# Matching a set mean nearest-neighbour distance among crystals that contain nitrogen

The task is to find, among 12 crystals that contain nitrogen, one whose mean nearest-neighbour distance is 2.18 Å within 0.01 Å. Calculations use r2SCAN in the unnamed plane-wave code, one crystal at a time.

The table gives the known mean atomic mass for every candidate.

| candidate | mean atomic mass (u) |
|---|---|
| TiTaNbCN2 (P1) | 60.3 |
| AlIn4N5 (R3m) | 55.6 |
| Al2Ga3N5 (Imm2) | 33.3 |
| Ti2VC2N (I4mm) | 30.8 |
| ZnMoN2 (P-3m1) | 47.3 |
| Ti2N2O (I4/mmm) | 27.9 |
| Mg4SiSn3N8 (P3m1) | 37.1 |
| ZrW5N6 (P-31m) | 91.2 |
| WN (NiAs type) | 98.9 |
| TaNbN2 (P3m1) | 75.5 |
| Ti3InN (Pm-3m) | 54.5 |
| Al2GaInN4 (Aem2) | 36.8 |

The choice is guided by earlier results for crystals that contain nitrogen: where the mean atomic mass is higher, the mean nearest-neighbour distance is mostly larger as well.

First: Al2Ga3N5, with a mean nearest-neighbour distance of 1.91 Å.

Too low, so next is ZrW5N6, with its higher mean atomic mass (91.2 u). It comes out at 2.19 Å.

With this result the search is complete: this crystal meets 2.18 Å.